Finding the strain along [100] under uniaxial stress that gives ZrSi2N4 (Pm) a chosen transverse strain

At which strain along [100] under uniaxial stress does the transverse strain of ZrSi2N4 (Pm) come to -0.450 %, within 0.040 %? The following runs with PBE in the unnamed code settle this. Only the settings -2, -1, +1 and +2 % can be used for runs.

Our first setting is -2 %. The result is 0.437 %. The next run uses -1 %. It was chosen because the value so far is too high and because a crystal that is stretched in one direction usually shrinks across it. The result is 0.219 %. A straight line through the last two runs reaches the target at about +2.1 %. The nearest setting available is +2 %, which gives -0.436 %. With that, the target is reached within the tolerance and the workflow stops.

All runs described so far are summarized below, listed in the order they were performed.

<table>
<tr><th>strain (%)</th><th>transverse strain (%)</th></tr>
<tr><td>-2</td><td>0.437</td></tr>
<tr><td>-1</td><td>0.219</td></tr>
<tr><td>2</td><td>-0.436</td></tr>
</table>